Aim: a crystal among 10 point defects in crystals that contain nitrogen with a substitution energy of 6.87 eV, within 0.30 eV. Method: PBEsol in VASP 6.6.1, one candidate at a time.

The table below lists the change in volume per atom of each candidate, taken from earlier calculations.

| candidate | crystal structure | defect | change in volume (%) |
|---|---|---|---|
| Ti3Zn3N | Fd-3m | O-doped, cell of 28 atoms | 0.081 |
| Nb2VCN2 | P-6m2 | Bi-doped, cell of 24 atoms | 5.929 |
| NaSnN | P6_3mc | In-doped, cell of 24 atoms | 0.889 |
| Nb2MoN3 | P-6m2 | C-doped, cell of 24 atoms | 0.238 |
| Sc3Ta3Al2N2 | Amm2 | In-doped, cell of 30 atoms | 0.886 |
| ZrHf5N6 | P2/m | Cl-doped, cell of 24 atoms | 3.887 |
| Si3Ge3N8 | R3 | B-doped, cell of 28 atoms | −2.445 |
| TaNbN2 | P-6m2 | Bi-doped, cell of 48 atoms | 1.662 |
| Ti2Nb2CN3 | Pmmm | Sn-doped, cell of 32 atoms | 2.410 |
| GaAl3N4 | P3m1 | In-doped, cell of 32 atoms | 2.172 |

Guide for the search: among point defects in crystals that contain nitrogen, earlier results show that a larger change in volume per atom mostly comes with a higher substitution energy.

For the first candidate, C-doped Nb2MoN3, the result is 0.59 eV. The last value is too low. I continue with Cl-doped ZrHf5N6, whose change in volume per atom of 3.887 % is larger, and get 5.05 eV. From a straight line through the previous two points, I expect the target at a change in volume per atom of roughly 5.376 %. I calculate Bi-doped Nb2VCN2 (5.929 %), the nearest one left, and obtain 7.08 eV. The result is close enough to 6.87 eV, so this crystal is my answer.